The aim is to find the share of Ga replaced by Al at which the Debye temperature of HfZn3Ga3 (R-3m) equals 272 K to within 2 K. Calculations were performed with SevenNet-0 in SevenNet. Within this data set, the setting takes the values 0, 33.3, 66.7 and 100 % only.

The first run, at 33.3 %, gives 261 K. The value is too low. To determine the direction of change, a second run at 66.7 % was made, which gives 272 K. This is within the tolerance, and the search ends after two runs.